**Lattice parameter a of crystals of space group F-43m: locating a target value**

Problem: which of 12 crystals of space group F-43m has a lattice parameter a of 6.646 Å, within 0.100 Å? The lattice parameter a is calculated with PW91 in SIESTA 5.4.2, one candidate at a time.

The mean atomic mass is already known for each candidate and is listed below.

| candidate | mean atomic mass (u) |
|---|---|
| MgZnGa4O8 | 35.47 |
| AlNiCuAg | 64.27 |
| LuZnAlPd | 93.44 |
| MgZnIn4O8 | 48.35 |
| MgCdAuSn | 113.10 |
| LiMgAuSn | 86.73 |
| ZrSiO4 | 30.55 |
| Nb2AlCo | 67.93 |
| MgZnAl4O8 | 23.26 |
| ZnNiCuPd | 73.51 |
| MgSc4ZnO8 | 28.39 |
| InNiCuPd | 85.87 |

In earlier results for crystals of space group F-43m, the mean atomic mass and the lattice parameter a mostly move in opposite directions: a higher mean atomic mass, a smaller lattice parameter a. This trend guides the search among the candidates. First candidate: LuZnAlPd, with 6.527 Å. To raise the result, LiMgAuSn is taken next, with a lower mean atomic mass of 86.73 u. It gives 6.715 Å. This is the crystal that was looked for. The search took two runs.